Screening crystals of space group Pa-3 for a target maximum zone-centre phonon frequency without LO shift

Which of 9 crystals of space group Pa-3 has a maximum zone-centre phonon frequency without LO shift of 362.26 cm⁻¹, to within 20.00 cm⁻¹? Each candidate is calculated in turn with PET-MAD-S 1.6 in UPET. For reference, the table below lists the mean nearest-neighbour distance of every candidate from previous calculations.

| candidate | mean nearest-neighbour distance (Å) |
|---|---|
| AuSb2 | 2.81 |
| PtP2 | 2.25 |
| ZnO2 | 1.69 |
| ZnS2 | 2.22 |
| CdS2 | 2.29 |
| CdO2 | 1.75 |
| HgO2 | 1.77 |
| HfS2 | 2.56 |
| PtAs2 | 2.44 |

Among crystals of space group Pa-3, a larger mean nearest-neighbour distance has mostly gone with a lower maximum zone-centre phonon frequency without LO shift in earlier results. The search uses this to pick the next candidate.

Starting with AuSb2, the result is 152.26 cm⁻¹. As the result is too low, the search moves to a smaller mean nearest-neighbour distance, choosing HfS2 (2.56 Å). This gives 367.17 cm⁻¹. This crystal is therefore the one that was looked for, and no further candidates need checking.